# Search over pressure for the target density of MnWSb2 (P-3m1)

This entry tracks a search for the pressure that brings the density of MnWSb2 (P-3m1) to 10.25 g/cm³, within 0.06 g/cm³, using PBE calculations in VASP. Calculations are available only at the following settings: 0, 1.5, 3, 4.5 and 6 GPa.

At 0 GPa, the starting point, the result is 9.49 g/cm³. The value so far is too low. Since pressure raises the density, the next setting to try is 1.5 GPa, which gives 9.67 g/cm³. A straight line through the last two runs reaches the target at about 6.3 GPa. The nearest available setting is 6 GPa, which gives 10.90 g/cm³. From the last two runs, a linear estimate places the target at about 3.6 GPa. At 3 GPa, the closest available setting, the result is 10.06 g/cm³. With the target bracketed by 3 GPa and 6 GPa, the next setting is 4.5 GPa, between them. The result is 10.21 g/cm³. The search is finished: the result lies within the tolerance, reached in five runs. To hit 10.25 g/cm³ exactly, interpolation between the runs suggests a setting of about 4.59 GPa.